Calculations with VASP at the PBE level are employed to determine the biaxial strain in the (10-10) plane at which the in-plane stress of Al3Ga3SbAs5 (P3m1) equals 2.711 GPa within 0.300 GPa. Because runs can be performed only at -3, -1.5, +1.5 and +3 %, the discussion that follows is confined to these settings.

The opening run is made at +1.5 % and returns 1.796 GPa.

The result so far was too low, and since more stretching needs more tensile stress, the next run used +3 %, which gave 3.408 GPa.

The target of 2.711 GPa falls between the results for +1.5 % and +3 %, two neighbouring settings, and since neither is within the tolerance, the search concluded without a match. The closest result is that of +3 %, at 3.408 GPa, while a straight line between the two points meets the target at about +2.4 %.